**Identification of a crystal with a given mean nearest-neighbour distance among crystals that contain nickel**

For 13 crystals that contain nickel, the mean nearest-neighbour distance is not yet known. The crystal that reaches 2.65 Å, within 0.01 Å, is located by calculating the candidates successively with vdW-DF-C09 in SIESTA 5.4.2.

The following table gives the mean atomic mass of every candidate, which is available beforehand:

```
candidate,structure,mean atomic mass (u)
NiPt,WC type,126.9
In2Ni3Bi2,C2/m,117.7
NiRu3Si8,Pm-3m,48.9
Ni3Pt,Cu3Au type,92.8
LaCoNiGe2,P4/nmm,80.4
TiNi2Sn,Heusler,71.0
Ni2SiGe,Pmn2_1,54.5
NiPdTe4,P2/m,112.6
NiPtSi,P3m1,94.0
Al3NiRhIr,P3m1,72.5
Co3NiSi8,Pm-3m,38.3
Hf2Ni,antifluorite,138.6
Ni2Pt,Immm,104.2
```

Earlier results for crystals that contain nickel show that those with a higher mean atomic mass mostly have a larger mean nearest-neighbour distance. This guides the choice of candidates.

For NiPtSi, the first candidate, the calculation yields 2.34 Å. Since the value is too low, Hf2Ni is calculated next, its mean atomic mass (138.6 u) being higher. The result is 2.65 Å. Its value lies within the tolerance, and this crystal is accordingly the one that was sought. The search required two runs.